Search for a target minimum direct gap among crystals of space group R3

Among 11 crystals of space group R3, we seek one with a minimum direct gap of 1.207 eV within 0.100 eV. The minimum direct gap is calculated for one candidate at a time with PBE in ABINIT. Previously calculated values of the formation energy are available for all candidates and are reported in the table that follows.

```
candidate   formation energy (eV/atom)
Ru4Si3Ge                        −0.528
NaTi2BiO6                       −2.397
Li2TaNbSe6                      −0.833
Li2ZrWO6                        −2.542
LiV2HO6                         −1.889
LuAlGa2O6                       −2.447
Mg2TiSiO6                       −2.783
ScAl5N6                         −1.414
NaLiNb2O6                       −2.516
Li2TaNbS6                       −1.039
ScGa2InO6                       −2.093
```

Earlier results for crystals of space group R3 show that those with a higher formation energy mostly have a smaller minimum direct gap. This tendency guides the choice of candidates.

The first candidate is Ru4Si3Ge, with a calculated minimum direct gap of 0.299 eV. This result is too low, so a crystal with a lower formation energy is chosen next: Li2TaNbSe6, with a formation energy of −0.833 eV/atom. It gives 0.841 eV. From a straight line through the last two results, a formation energy of about −1.039 eV/atom is expected to meet the target. The remaining candidate nearest to this is Li2TaNbS6, at −1.039 eV/atom, giving 1.268 eV. Accordingly, this is the crystal in question, and the search ends here.